# Which of the films that contain tantalum reaches the wanted work function

The goal is to find, among 15 films that contain tantalum, one with a work function of 4.664 eV ± 0.050 eV. Each candidate is calculated with PBE in Quantum ESPRESSO. For each candidate, the mean nearest-neighbour distance is already known from previous calculations:

| candidate | crystal structure | film | mean nearest-neighbour distance (Å) |
|---|---|---|---|
| Ta2NbSi3Ge3(001) | C2 | 6.7 Å | 2.63 |
| TaVWSi6(001) | – | 13 Å, V at the surface | 2.52 |
| TaAlRu2(110) | P4/mmm | 6.6 Å | 2.61 |
| Zr3Ta2C5(001) | – | 12 Å, Ta at the surface | 2.20 |
| TaMoN2(10-10) | P-3m1 | 10.0 Å | 2.15 |
| Ta2AlCu(110) | Pmmm | 7.0 Å | 2.77 |
| TaVC2(11-20) | R-3m | 4.6 Å | 2.08 |
| TiTaMo2(010) | – | 9 Å, Ti at the surface | 2.71 |
| TaNbCN(010) | Cm | 6.0 Å | 2.11 |
| Ta3Nb2C5(001) | – | 11 Å, Nb at the surface | 2.19 |
| TaW(010) | Cmmm | 18.5 Å | 2.77 |
| TiTa2W2Mo(010) | – | 14 Å, Ti at the surface | 2.74 |
| TaNb3C2(10-10) | – | 11 Å, Ta at the surface | 2.16 |
| TaNb(110) | – | 9 Å, Ta at the surface | 2.78 |
| TiTaAlC(11-20) | R3m | 7.7 Å | 2.26 |

Previous results for films that contain tantalum show mean nearest-neighbour distance and work function rising together in most cases, with a larger mean nearest-neighbour distance usually paired with a larger work function. This guides the selection.

Starting with Zr3Ta2C5(001), we obtain a work function of 3.813 eV. Too low. The next candidate, TaNb(110), has a larger mean nearest-neighbour distance of 2.78 Å and gives 4.741 eV. Joining the last two results by a straight line gives a mean nearest-neighbour distance of about 2.73 Å. TiTa2W2Mo(010), with 2.74 Å, is nearest among those left and yields 4.641 eV. This is the crystal the search was looking for.